Finding a wanted maximum zone-centre phonon frequency without LO shift within crystals of space group R3m

The target was a maximum zone-centre phonon frequency without LO shift of 139.0 cm⁻¹, within 20.0 cm⁻¹, among 11 crystals of space group R3m. Calculations used PBEsol in Quantum ESPRESSO, one candidate at a time. Values of volume per atom for all candidates were available from earlier calculations and are tabulated below.

| candidate | volume per atom (Å³) |
|---|---|
| InCdSbS | 29.7 |
| Al4PN3 | 12.4 |
| CaTiO3 | 11.5 |
| SrTiO3 | 11.8 |
| BaTiO3 | 12.8 |
| KS3Cl | 27.7 |
| PtPbTeSe | 24.9 |
| CsPbCl3 | 35.3 |
| GaAlP2 | 20.3 |
| SrPH | 19.9 |
| InCdAsS | 26.5 |

The choice of candidates followed a trend seen in earlier results for crystals of space group R3m: where the volume per atom was larger, the maximum zone-centre phonon frequency without LO shift was mostly lower.

The first calculation, for SrTiO3, returned 548.2 cm⁻¹. Above target, so the search moved to a larger volume per atom: SrPH (19.9 Å³) gave 2095.0 cm⁻¹. The rule of thumb failed for SrPH, whose result lay further from the target. The volume per atom was therefore not the whole story, and the search proceeded. Since the value exceeded the target, CsPbCl3 was chosen for its larger volume per atom of 35.3 Å³. Its result was 138.0 cm⁻¹. With this result inside the tolerance, the crystal was identified and no further candidates were examined. The search used three runs.